## A search over aluminium-doped crystals for a given substitution energy

The question here is which of 12 aluminium-doped crystals has a substitution energy of 2.53 eV, within 0.10 eV. The substitution energy is calculated with r2SCAN in VASP 6.6.1, one candidate at a time. We already have the change in volume per atom of each candidate from earlier calculations. I have listed them here:

| candidate | crystal structure | defect | change in volume (%) |
|---|---|---|---|
| NaH | rock salt | Al-doped, cell of 32 atoms | 4.073 |
| CdSnB4 | Pmmm | Al-doped, cell of 24 atoms | -2.717 |
| NbSi3C4 | P3m1 | Al-doped, cell of 32 atoms | 1.066 |
| Si5Ge2Sn | P3m1 | Al-doped, cell of 32 atoms | 0.292 |
| GeC | R3m | Al-doped, cell of 30 atoms | 0.165 |
| Mg2SiSnO6 | R3 | Al-doped, cell of 40 atoms | 1.251 |
| Ga4GeO8 | C2/m | Al-doped, cell of 26 atoms | -1.499 |
| SiGe2Sn3N8 | Imm2 | Al-doped, cell of 28 atoms | -0.372 |
| Cr2CdS4 | spinel | Al-doped, cell of 28 atoms | -1.639 |
| SrMg2Sb2 | P-3m1 | Al-doped, cell of 30 atoms | -0.506 |
| Zn2CdSe3 | P3m1 | Al-doped, cell of 24 atoms | 1.933 |
| SiSn2 | Imma | Al-doped, cell of 30 atoms | -1.416 |

The choice was guided by earlier results for aluminium-doped crystals, where those with a larger change in volume per atom mostly had a higher substitution energy.

Starting with Al-doped SiSn2, the result was 0.11 eV. Since the result is below the target, I moved to a larger change in volume per atom and took Al-doped Mg2SiSnO6 (1.251 %), which gave 1.66 eV. Too low, so the search moved to a larger change in volume per atom. The next candidate, Al-doped Zn2CdSe3 with 1.933 %, gave 0.98 eV. The result for Al-doped Zn2CdSe3 did not follow the rule of thumb and moved away from the target. The change in volume per atom is clearly not the only thing that matters, so I kept going. Since the result is below the target, I moved to a larger change in volume per atom and took Al-doped NaH (4.073 %), which gave 2.53 eV. Since that is close enough to 2.53 eV, this crystal is the one the search was meant to find, and the search ends after four runs.